### A search among crystals of four elements for a given shear modulus

The following question is considered: which of 11 crystals of four elements has a shear modulus of 40.9 GPa, within 1.0 GPa? The shear modulus is obtained with PBE+D3(BJ) in the unnamed code, one candidate after another. Earlier calculations provide the volume per atom for every candidate. These values are collected in the following table.

```
candidate	structure	volume per atom (Å³)
ZrHf2Se5S	P3m1	23.9
LaY3I4O4	I4mm	24.0
Mo4Te3Se4S	P3m1	21.0
PtSnSe2S2	P2/m	21.6
GaIn3Se3S	P3m1	27.3
LaBiI2O2	P4mm	25.1
WMoSe2S2	P-6m2	18.5
Na2SiPbO4	Pmmm	11.6
Al3Tl3TeSe5	Cm	28.4
Ba2NbAlO6	Fm-3m	12.7
PtSnSe2S2	P3m1	21.8
```

Earlier results for crystals of four elements show that those with a larger volume per atom mostly have a lower shear modulus. This is used to guide the choice of candidates.

The first candidate is ZrHf2Se5S, for which a shear modulus of 26.9 GPa is obtained. The value is too low. The next candidate is therefore PtSnSe2S2 (P2/m), whose volume per atom is smaller, at 21.6 Å³, and for which 27.5 GPa is obtained. A crystal with a smaller volume per atom is needed because the last value is too low. The choice falls on WMoSe2S2 (volume per atom 18.5 Å³), which gives 45.9 GPa. A straight line through the last two points meets the target at a volume per atom of about 19.3 Å³. The candidate nearest to this among those left is Mo4Te3Se4S (21.0 Å³), which gives 40.2 GPa. This crystal meets the target of 40.9 GPa within the tolerance and is thus the one that was sought. The search required four runs.